For Ti2Sn3Se5S5 (Cm), which biaxial strain in the (001) plane gives a volume per atom of 23.7 Å³, within 0.1 Å³? Each run is an r2SCAN+D3(BJ) calculation in VASP 6.6.1. The calculations can be done at 0, +1.5, +3 and +4.5 % and at no other setting.

The search begins at +4.5 %, with a result of 24.4 Å³. Because stretching a crystal usually gives it more volume and the current value is too high, the next setting to try is +1.5 %. This yields 23.7 Å³. That meets the tolerance, and the search stops after two runs.